# Finding the pressure that sets the volume per atom of HfAl2SnO6 (P4/mmm)

The task is to find the pressure at which HfAl2SnO6 (P4/mmm) has a volume per atom of 9.884 Å³, within 0.010 Å³. Each trial is an AM05 calculation in VASP. The calculations can be carried out only at the following settings: 0, 2, 4 and 6 GPa.

At 4 GPa the calculation gives 9.790 Å³. It is known that pressure lowers the volume per atom. With the present result too low, that points us towards 0 GPa, and the calculation there gives 9.974 Å³.

The straight line through the last pair of points crosses the target at about 2.0 GPa, so the next run is at 2 GPa, the nearest setting. It yields 9.880 Å³. This is within the tolerance, so the search stops here.